Which shear strain between [100] and [001] brings the Fermi velocity of NbW3 (P4/mmm) to 7.903 ×10⁵ m/s? We accept results within 0.006 ×10⁵ m/s. Each run is done with Quantum ESPRESSO 7.5 at the PBEsol level. Runs can be done at 0, +1.5, +3 and +4.5 % and nowhere else. Any answer has to come from one of these settings.

The search begins at 0 %, with a result of 8.031 ×10⁵ m/s.
Run one sat at the edge of the available settings. The value it gave was too high. So the search can only move one way from here. Next up is +3 %, which gives 7.958 ×10⁵ m/s.
The last two runs suggest, by a straight line, a setting of about +5.3 %. The closest we can use is +4.5 %. It gives 7.905 ×10⁵ m/s.
That is close enough to 7.903 ×10⁵ m/s. We stop after three runs.